Band gap of Ge2Sn2Te3Se (Cm) as a function of shear strain between [010] and [001]

For Ge2Sn2Te3Se (Cm), the shear strain between [010] and [001] that gives a band gap of 0.47 eV within 0.01 eV is determined with r2SCAN, using VASP 6.6.1. The available settings are limited to 0, +1.5, +3 and +4.5 %.

The search is started at 0 %, where 0.56 eV is obtained. +1.5 % was chosen next and gave 0.53 eV. It was selected because the first run, made at an extreme setting, gave a value that was too high, which leaves only the settings on one side.

A straight line through the last two runs reaches the target at about +4.5 %. The nearest available setting, +4.5 %, gives 0.35 eV. A linear estimate from the last two runs places the target at about +2.5 %. The run is made at +3 %, the nearest available setting, and gives 0.47 eV. This lies within the tolerance of the target, and the search is stopped here.